Goal: find the number of layers at which GeBiTe3 (P-31m) has an electron affinity of 4.73 eV (±0.02 eV). All runs used rVV10 in the unnamed plane-wave code. Runs are only available at 1, 2, 3 and 4 layers.

A first run at 1 layer gives 4.52 eV.

Since the starting run used an extreme setting and fell short, everything left lies on one side of it. 3 layers is next and gives 4.83 eV.

The target is bracketed by 1 layer and 3 layers. At 2 layers, between them, the result is 4.73 eV.

That meets the target of 4.73 eV within the tolerance, so no further runs are needed.